Using PET-OMat-S in UPET, the strain along [010] under uniaxial stress is varied until the uniaxial stress of HfNbSi2Ge2 (C2) lies within 0.20 GPa of 1.02 GPa. Only the settings -1, -0.5, +0.5 and +1 % were available for the runs.

With the setting at −1 %, the first result is −2.09 GPa.

The value so far is too low. Since more stretching needs more tensile stress, the next setting is +0.5 %, which gives 0.96 GPa. That run, at +0.5 %, reaches 0.96 GPa and so meets the target. In total, two runs were needed.